## Matching a target longitudinal speed of sound in YB2 (P6/mmm) through the share of Y replaced by Hf

The question is at which share of Y replaced by Hf the longitudinal speed of sound of YB2 (P6/mmm) reaches 6.71 km/s, within 0.07 km/s. I answered it with calculations using PET-OMAD-S in UPET. Keep in mind that calculations could only be done for 0, 33.3, 66.7 and 100 %.

I began at 66.7 % and got 7.15 km/s. Since the value is too high and a single point gives no direction, I tried 0 % next, which gives 8.11 km/s. Linearly, the last two runs point to about 97 %. I used 100 %, the nearest setting, and got 6.66 km/s. That is within tolerance of the target, so the search stops here.

All runs in one place, in the order they were done:

```
share replaced (%),longitudinal speed of sound (km/s)
66.7,7.15
0,8.11
100,6.66
```